# Biaxial strain in the (0001) plane needed for the target volume per atom of ZnGeN2 (R3m)

At which biaxial strain in the (0001) plane does the volume per atom of ZnGeN2 (R3m) come to 11.70 Å³, within 0.03 Å³? We answer this with PBEsol calculations in Quantum ESPRESSO 7.5. Only the settings -1.6, -0.8, 0, +0.8 and +1.6 % are available for runs.

We start at 0 % and obtain 11.50 Å³. The value so far is too low. Since stretching a crystal usually gives it more volume, the next run used +0.8 %, which gave 11.64 Å³. The step helped but fell short, so we go further, to +1.6 %, which gives 11.77 Å³. The target of 11.70 Å³ lies between the results for +0.8 % and +1.6 %, which are neighbouring settings, but neither result is within tolerance. The closest is +0.8 %, with 11.64 Å³. A straight line between the two results reaches the target at about +1.17 %.